### Target volume per atom for GaAlAs2 (P-4m2): a search over share of As replaced by P

I search for the share of As replaced by P that brings the volume per atom of GaAlAs2 (P-4m2) to 21.92 Å³ ± 0.04 Å³, calculating with GFN1-xTB in tblite. The settings I can compute are limited to 0, 25, 50, 75 and 100 %.

I start at 75 % and obtain 22.02 Å³. Too high so far. I probe 50 % to see which way the value moves, and obtain 22.20 Å³. Drawing a straight line through the last two results puts the target near 89 %. At 100 %, the nearest setting, I obtain 21.92 Å³. This meets the target within the tolerance, which ends the search after three runs.